# Identifying a crystal with a given band gap among crystals of two elements

Among 11 crystals of two elements, we look for a band gap of 4.233 eV, allowing a tolerance of 0.100 eV. The band gap is computed with TASK in VASP, one candidate at a time. Prior to these calculations, the structures were relaxed with HSE06+D3. Each candidate's mean atomic mass is available beforehand and is shown below.

| candidate | structure | mean atomic mass (u) |
|---|---|---|
| SnSe2 | CdI2 type | 92.22 |
| SnS2 | R-3m | 60.94 |
| N2O | Pnma | 14.67 |
| Te2C | P4_2/mnm | 89.07 |
| CS2 | Cmce | 25.38 |
| MoS2 | R3m | 53.36 |
| Se2C | Pa-3 | 56.65 |
| InSe | R3m | 96.90 |
| Al2Se5 | C2/m | 64.12 |
| Se2C | Cmce | 56.65 |
| BiSe2 | C2/m | 122.31 |

For crystals of two elements, earlier results indicate that the band gap is mostly smaller when the mean atomic mass is higher. The search makes use of this. For BiSe2, the first candidate, the band gap comes out as 1.474 eV. Because this is too low, the search moves to Al2Se5, a crystal with a lower mean atomic mass of 64.12 u. Its result is 2.025 eV. This is too low, so a crystal with a lower mean atomic mass comes next: CS2, whose mean atomic mass is 25.38 u. It gives 4.207 eV. This crystal is therefore the one that was sought, and the search ends after three runs.